Locating the pressure at which Cr3Si (Pm-3n) reaches a set volume per atom

At which pressure does the volume per atom of Cr3Si (Pm-3n) reach 10.775 Å³, within 0.030 Å³? We answer this with SCAN calculations in VASP. The available runs cover 0, 4, 8 and 16 GPa and no other settings.

The search begins at 0 GPa, which gives 11.074 Å³. Setting 4 GPa is tried next and gives 10.918 Å³. The choice follows from the last result being too high, since pressure lowers the volume per atom. From the last two runs, a linear estimate gives 7.7 GPa. At 8 GPa, the closest available setting, the result is 10.774 Å³. This is within the tolerance, so the search stops here.